## How we picked a crystal by its minimum direct gap from crystals that contain sulfur

Here the task was to find, among 10 crystals that contain sulfur, a crystal with a minimum direct gap of 4.454 eV (tolerance 0.200 eV). We worked through them one by one with MN15-L calculations in VASP 6.6.1. All the crystal structures had been relaxed beforehand with r2SCAN, and those were the structures the calculations used.

The table below gave the mean atomic mass of each candidate, known before the search started.

```
candidate  structure  mean atomic mass (u)
MgZnSeS          R3m                 50.18
BaPdS3      P6_3/mmc                 67.99
MgSO4           Cmcm                 20.06
CdSO4           Cmcm                 34.74
ZnCdSeS          R3m                 72.21
Mg2PbS3        P-3m1                 58.66
La4TeSO4        Cmmm                 77.93
BaPtS3      P6_3/mmc                 85.72
CaSO4           Cmcm                 22.69
ZnHgSeS          R3m                 94.25
```

We relied on a trend from earlier results for crystals that contain sulfur: a higher mean atomic mass mostly came with a smaller minimum direct gap.

1. First up was MgSO4. Its minimum direct gap was 6.867 eV.
2. It was too high, so we went for a crystal with a higher mean atomic mass. That was Mg2PbS3, at 58.66 u, and it came out at 2.718 eV.
3. A straight line through the last two results put the target at a mean atomic mass of about 42.51 u. Of the crystals left, MgZnSeS came nearest, with 50.18 u, and it gave 2.775 eV.
4. That was too low, so the next crystal had a lower mean atomic mass. It was CaSO4, with 22.69 u, and it gave 5.289 eV.
5. From the last two results, a straight line gave about 31.82 u as the mean atomic mass to aim for. Among the remaining crystals CdSO4 was closest, at 34.74 u, and it gave 4.458 eV.

So this was the crystal we had been looking for.